### The density of AlGa6As7 (R3m) as a function of strain along [1-100] under uniaxial stress

Problem: determine the strain along [1-100] under uniaxial stress that gives AlGa6As7 (R3m) a density of 5.040 g/cm³ ± 0.008 g/cm³. Method: PBEsol, as run in VASP 6.6.1. The setting can take only the values -3, -1.5, 0, +1.5 and +3 %, and each run uses one of these.

The first run, at +1.5 %, gives 5.022 g/cm³. So far the value is too low. It is known that stretching a crystal usually lowers its density. The search therefore moves to 0 %, with the result 5.063 g/cm³. Thus no setting qualifies. The target of 5.040 g/cm³ is bracketed by 0 % and +1.5 %, adjacent in the list of settings, and both fall outside the tolerance. Closest: +1.5 %, with 5.022 g/cm³. Linear interpolation between the two results: about +0.8 %.